Finding the biaxial strain in the (001) plane at which Ni4Si3Ge (Pm) reaches a target in-plane stress

The goal is an in-plane stress of 6.8 GPa for Ni4Si3Ge (Pm), within 0.7 GPa, by adjusting the biaxial strain in the (001) plane. The runs below were done with LDA in CP2K 2026.2. Only the following settings can be run: -2.4, -1.2, +1.2 and +2.4 %.

I started at -1.2 %, which gives -3.8 GPa. Here it helps to recall that more stretching needs more tensile stress. The value is currently too low, so the next run uses +2.4 % and gives 6.6 GPa. That counts as a match for the target, and the search is finished after two runs.